**Which of the crystals that contain chlorine has the wanted effective electron mass**

We search 11 crystals that contain chlorine for an effective electron mass of 3.0 mₑ, within 0.1 mₑ. Candidates are calculated one by one with r2SCAN+D3(BJ)-ATM in the unnamed plane-wave code.

From earlier calculations, the candidates have these minimum direct gaps:

```
candidate      structure  minimum direct gap (eV)
ZnH10C10N2Cl4     P2_1/c                      2.5
MgCdCl4             C2/m                      4.8
SnH20Se2C8Cl4     P2_1/c                      3.1
GaTeCl              Pnnm                      2.7
MgCl2               R-3m                      6.5
CaCl2               R-3m                      6.3
SnH9C3Cl          P2_1/m                      5.2
SiH9C3Cl          P2_1/m                      6.4
CdCl2               R-3m                      4.4
TeH5C9ClO            P-1                      1.1
AlCl3               C2/m                      5.9
```

A guide for crystals that contain chlorine: when the minimum direct gap is larger, the effective electron mass is mostly smaller. Earlier results show this.

We start with MgCl2, which gives 0.4 mₑ.

That is too low. So we take a crystal with a smaller minimum direct gap: GaTeCl, at 2.7 eV. It gives 0.5 mₑ.

Since the value is too low, the next candidate has a smaller minimum direct gap. That is TeH5C9ClO, with 1.1 eV. Its result is 3.1 mₑ.

TeH5C9ClO gives 3.1 mₑ, close enough to 3.0 mₑ. The search ends after three runs.